The target is a volume per atom of 20.310 Å³ for PtTeS (P3m1), with a tolerance of 0.030 Å³. The pressure is varied between runs, each calculated with r2SCAN+D3(BJ) in GPAW. At settings other than 0, 0.5, 1 and 1.5 GPa, no runs could be done.

A first run is made at 0 GPa. It gives 20.661 Å³.
The current result is too high, and pressure lowers the volume per atom. This fixes the side on which the next setting is chosen. At 0.5 GPa the calculation gives 20.469 Å³.
A straight line fitted through the two latest points meets the target near 0.91 GPa. The closest setting available, 1 GPa, yields 20.298 Å³.
Since this value satisfies the tolerance, the search terminates after three runs.